## Screening of crystals of space group P2/m for a target formation energy

We sought, among 16 crystals of space group P2/m, a crystal with a formation energy of -1.9606 eV/atom, within 0.0900 eV/atom. The formation energy was calculated for one candidate at a time with PBEsol in VASP 6.6.1.

Earlier calculations provide the mean nearest-neighbour distance for every candidate. These values are collected in the following table.

```
candidate  mean nearest-neighbour distance (Å)
ZrHf2MoN4                                 2.21
Sc2GaInN4                                 2.21
Ti5Si3Ge2                                 2.69
Nb3W                                      2.78
LiScNbS4                                  2.48
Y4Sc3GaN8                                 2.28
Al5Cd3                                    2.87
BaNaSi4                                   2.63
BaSrSi4                                   2.66
Ti6P5C                                    2.33
HfNb2VO8                                  1.99
La4Te3O3                                  2.62
HfNb2VN4                                  2.15
TiNb7N8                                   2.15
TiNb2MoN4                                 2.17
ZrHfN2                                    2.24
```

Earlier results for crystals of space group P2/m show that those with a larger mean nearest-neighbour distance mostly have a higher formation energy, and this trend was used to guide the choice of candidates. Starting with Ti5Si3Ge2, the calculated formation energy is -0.5639 eV/atom. Since the result is too high, a candidate with a smaller mean nearest-neighbour distance was selected, namely ZrHfN2 (2.24 Å), which gives -1.9825 eV/atom. The search thus ends with this crystal, whose value agrees with the target of -1.9606 eV/atom within the tolerance.